# Which biaxial strain in the (0001) plane gives Hg2TeS (P3m1) the wanted volume per atom

This exercise finds the biaxial strain in the (0001) plane giving Hg2TeS (P3m1) a volume per atom of 28.86 Å³, within 0.02 Å³. All runs are Stillinger-Weber calculations in LAMMPS. The choice of settings is limited to -0.5, 0, +0.5 and +1 %.

At 0 %, the first calculation yields 29.02 Å³.

It is known that stretching a crystal usually gives it more volume. The value so far is too high, so the next run uses -0.5 %, with a result of 28.85 Å³. The result lies within the tolerance, and the target of 28.86 Å³ is met after two runs.